The aim is to identify which of 10 crystals of space group P3m1 has a density of 9.0 g/cm³ within 0.2 g/cm³. Candidates are calculated one after another with PBE+D3(BJ) in VASP.

The mean atomic mass of each candidate is already known and is listed in the following table.

```
candidate   mean atomic mass (u)
W2Te3Se                    138.2
ReWSe2S2                    98.7
BiSb5S6                     84.2
Zn2CdHgS4                   71.5
TaSeS                       97.3
V2Sn3Se2S8                  58.2
Al8Te4Se3S                  62.2
Re2Sn2SeS7                  76.1
TaReTe2S2                  114.4
AlAgNF                      42.0
```

Among crystals of space group P3m1, earlier results show that the density is mostly higher where the mean atomic mass is higher. The candidates are chosen with this in mind.

As the first candidate, BiSb5S6 is calculated, and its density comes out as 5.6 g/cm³. A higher mean atomic mass is sought in the next candidate because the last result lies below the target. This leads to W2Te3Se, with 138.2 u, which gives 9.9 g/cm³. This result is above the target, so a crystal with a lower mean atomic mass is taken next: TaReTe2S2, whose mean atomic mass is 114.4 u. It gives 9.1 g/cm³. The search ends here, since this crystal reaches the target of 9.0 g/cm³ within the tolerance after three runs.